At what biaxial strain in the (001) plane does the density of Pt2MoSi3 (Pmc2_1) reach 10.957 g/cm³, within 0.030 g/cm³? Calculations with PBEsol in the unnamed code were used to find out. Calculations are available only at the following settings: -1, 0, +1 and +2 %.

The first run, at −1 %, gives 11.008 g/cm³. The value so far is too high. Since stretching a crystal usually lowers its density, the next setting to try is +1 %, which gives 10.718 g/cm³. With the target bracketed by −1 % and +1 %, the next setting is 0 %, between them. The result is 10.865 g/cm³. No setting reaches the target within the tolerance. The target of 10.957 g/cm³ lies between the results for −1 % and 0 %, which are neighbours, but neither is close enough. The nearer one is −1 %, with 11.008 g/cm³. A straight line between the two results would hit the target at about −0.6 %.